**Finding a crystal with a set effective hole mass among crystals that contain calcium**

We searched 14 crystals that contain calcium for one with an effective hole mass of 0.51 mₑ (within 0.04 mₑ). Candidates were calculated one after another with LDA in GPAW. Each candidate's minimum direct gap had been calculated earlier. These values are given below.

```
candidate   structure  minimum direct gap (eV)
CaMg2Sb2        P-3m1                     1.41
BaCa2Sb2        P-3m1                     1.35
NaCaP           P-62m                     1.26
CaSe        rock salt                     2.75
Ca3AsN          Pm-3m                     0.57
CaZn2P2         P-3m1                     1.02
CaAl2C2         P-3m1                     1.87
Ca2ZrPbO6      P4/mmm                     2.74
Ca2ZnWO6         I4/m                     3.00
CaLiP           P-62m                     1.20
SrCaZrTiO6      P-42c                     2.85
CaMg2P2         P-3m1                     2.37
Ca2ScTaO6      P4/mmm                     1.89
Ca2TaAlO6        I4/m                     4.07
```

Earlier results had shown that, for crystals that contain calcium, the minimum direct gap and effective hole mass mostly rise together, a larger minimum direct gap going with a larger effective hole mass. This informed the choice.

A first calculation for Ca2ZnWO6 gave 0.70 mₑ.

The value was above the target. We moved to a smaller minimum direct gap and took Ca2ZrPbO6 (2.74 eV), which gave 0.75 mₑ.

For Ca2ZrPbO6, the value moved away from the target, which showed that the minimum direct gap was not the only factor. We carried on with the search. Since the result was too high, we chose Ca2ScTaO6, with a smaller minimum direct gap (1.89 eV). Its result was 0.71 mₑ.

Since the result was too high, we chose CaMg2Sb2, with a smaller minimum direct gap (1.41 eV). Its result was 0.21 mₑ.

The last two results, on a straight line, pointed to a minimum direct gap of about 1.70 eV. Among those left, CaAl2C2 (1.87 eV) was nearest. Its result was 0.49 mₑ.

The result was within the tolerance, and the search ended with this crystal.